Dependence of the lattice parameter a of CdSnBi2 (I-42d) on share of Bi replaced by Sb

The aim was to find the share of Bi replaced by Sb at which the lattice parameter a of CdSnBi2 (I-42d) reached 6.5155 Å, within 0.0100 Å. This was determined by calculations with PBEsol in VASP. Runs were possible only at the following settings: 0, 25, 50, 75 and 100 %.

The search began at 75 %, where the result was 6.5592 Å. The value was above the target. To establish the direction of change, a second run was made at 100 %, and it gave 6.5158 Å. The value was within the tolerance, so the search concluded after two runs.